### Looking through crystals that contain sulfur for the right minimum direct gap

Here the task was to find, among 10 crystals that contain sulfur, a crystal with a minimum direct gap of 1.39 eV (tolerance 0.04 eV). We worked through them one by one with PBEsol+D3 calculations in SIESTA. Before any of this, the crystal structures had been relaxed with PBE. The mean atomic mass of every candidate was already known and was listed as follows.

| candidate | mean atomic mass (u) |
|---|---|
| CuBiSCl2 (Cmcm) | 75.1 |
| Zn5Te2S3 (R3m) | 67.8 |
| Be3Cd3Se5S (P3m1) | 65.9 |
| MgCd2SeS2 (P3m1) | 65.4 |
| Lu3CuTe2S3 (P-62m) | 104.4 |
| Cd6SeS5 (P3m1) | 76.1 |
| Mg6SeS5 (P3m1) | 32.1 |
| Zn5CdS6 (P3m1) | 52.6 |
| Zn6SeS5 (P3m1) | 52.6 |
| Mg5Te2S3 (R3m) | 47.3 |

Earlier results for crystals that contain sulfur showed that those with a higher mean atomic mass mostly had a smaller minimum direct gap. We used that to guide the choice.

Our first calculation was for Be3Cd3Se5S and gave a minimum direct gap of 1.02 eV.

Since the result was below the target, we moved to a lower mean atomic mass and took Zn5CdS6 (52.6 u), which gave 1.58 eV.

To bring the value down, the next pick had a higher mean atomic mass. It was MgCd2SeS2, whose mean atomic mass was 65.4 u, and the result was 1.41 eV.

This was the crystal we wanted, so we stopped there.